The task is to identify, from 13 films with (100) faces, a crystal whose net spin moment per atom equals 0.33 μB within 0.03 μB. I proceed candidate by candidate, calculating the net spin moment per atom with PBE in SIESTA.

For each candidate I already have the density of states near the Fermi level from previous calculations, which the following table lists.

```
candidate,crystal structure,film,DOS within 0.2 eV of the Fermi level (states/eV per atom)
KMnP(100),P4/nmm,7.6 Å,0.7
VNi4Si2Ge(100),–,"9 Å, V at the surface",0.7
IrSnO4(100),Cmmm,6.6 Å,0.5
SrCo2SeC(100),I4mm,5.4 Å,0.6
NiPd(100),C2/m,17.4 Å,1.6
VO2(100),P4_2/mnm,9.2 Å,0.4
CrMoO4(100),Cmmm,6.5 Å,0.5
LaMnSi(100),P4/nmm,8.0 Å,1.0
SrFe2As2(100),I4/mmm,7.9 Å,0.9
AlCoNi3Pt(100),–,"13 Å, Al at the surface",1.1
Co2PdRuSi4(100),–,"9 Å, Pd at the surface",0.7
CaMn2Pb2(100),I4/mmm,9.0 Å,0.8
TiNbO4(100),P-42_1m,4.8 Å,0.5
```

My choice is guided by earlier results for films with (100) faces, in which those with a higher density of states near the Fermi level mostly also show a larger net spin moment per atom.

The first candidate is KMnP(100), with a net spin moment per atom of 0.81 μB. The result is above the target. Moving to a lower density of states near the Fermi level, I took VO2(100), at 0.4 states/eV per atom, which gives 0.33 μB. This is the crystal I was looking for, so the search ends here, after two runs.